### Mean nearest-neighbour distance of MnAlFeAs (P2_1) as a function of strain along [100] under uniaxial stress

Target: a mean nearest-neighbour distance of 2.3701 Å (tolerance 0.0005 Å) for MnAlFeAs (P2_1), adjusted through the strain along [100] under uniaxial stress. Method: PET-OMat-S, UPET. Within this data set, the setting takes the values -1, 0, +1 and +2 % only.

A first run was made at 0 %. It gives 2.3737 Å. It is known that stretching a crystal usually moves its atoms apart. As the value so far is too high, the next run used -1 % and yielded 2.3701 Å. The result agrees with the target of 2.3701 Å within the tolerance, so no further runs were made.